At which strain along [0001] under uniaxial stress does MgGeN2 (R-3m) reach a density of 5.199 g/cm³, within 0.005 g/cm³? PBE calculations in SIESTA 5.4.2 answer this. Runs can be made at -0.8, 0, +0.8 and +1.6 % only.

A first run at −0.8 % yields 5.235 g/cm³. So far the value is too high, and stretching a crystal usually lowers its density. This points to +0.8 %, giving 5.166 g/cm³. A linear estimate puts the target at about +0.03 %, so 0 % is next and gives 5.200 g/cm³. This matches 5.199 g/cm³ within the tolerance. The search ends after three runs.